# Screening crystals of three elements for a wanted heat capacity at 300 K

Among 11 crystals of three elements, which one has a heat capacity at 300 K of 23.35 J/(K·mol of atoms), within 0.10 J/(K·mol of atoms)? We calculate the heat capacity at 300 K one candidate at a time with PET-OMAD-S in UPET 0.3.1. Earlier calculations provide the volume per atom for all of the candidates, collected in this table:

```
candidate	structure	volume per atom (Å³)
Sc2ZnCd	Heusler	19.7
LiIn2Rh	Heusler	16.6
Cd3Te2S	I-4m2	30.8
Mg6BiSb3	Cm	26.1
CaFe2As2	I4/mmm	15.8
BNO4	I-4	8.1
CaAl2Si2	P-3m1	20.6
Na2AuSn	F-43m	20.8
TiAlNi2	Heusler	12.4
SrRu2P2	I4/mmm	17.7
CaAuBi	half-Heusler	26.7
```

For crystals of three elements, earlier results show that the volume per atom and the heat capacity at 300 K mostly rise together, with a larger volume per atom going along with a higher heat capacity at 300 K, and that guides the search. First up is BNO4, which gives 12.61 J/(K·mol of atoms). We're below the target, so we pick CaAuBi, whose volume per atom of 26.7 Å³ is larger. That gives 24.95 J/(K·mol of atoms). A straight line through the last two results puts the target at a volume per atom of about 24.3 Å³. Among the candidates left, Mg6BiSb3 comes nearest with 26.1 Å³, and it gives 24.70 J/(K·mol of atoms). The result is too high, so a crystal with a smaller volume per atom comes next: Na2AuSn, with a volume per atom of 20.8 Å³. It gives 26.04 J/(K·mol of atoms). For Na2AuSn the rule of thumb fails, and the result drifts away from the target. So the volume per atom isn't everything, and we carry on. We're above the target, so we pick CaFe2As2, whose volume per atom of 15.8 Å³ is smaller. That gives 23.25 J/(K·mol of atoms). That matches the target of 23.35 J/(K·mol of atoms), so this is the crystal the search was after.